**Finding the thickness of a film with (11-20) faces that gives Zn2Cd2SeS3 (R3m) a chosen mean nearest-neighbour distance**

For Zn2Cd2SeS3 (R3m), the question is which thickness of a film with (11-20) faces gives a mean nearest-neighbour distance of 2.353 Å within 0.002 Å. It is answered with HSE06 calculations, run in the unnamed plane-wave code. Calculations can be run only at the settings 4, 6, 8 and 10 Å, so the answer has to be taken from among these values.

A first run is made at 8 Å. It gives 2.384 Å. This lies above the target. To see which way the value moves, a second run is made at 10 Å, which gives 2.398 Å. The value moved away from the target, so the search turns to 6 Å, on the other side, which gives 2.382 Å. Moving on in the same direction, the next run at 4 Å gives 2.353 Å. The result lies within the tolerance, and the search stops here.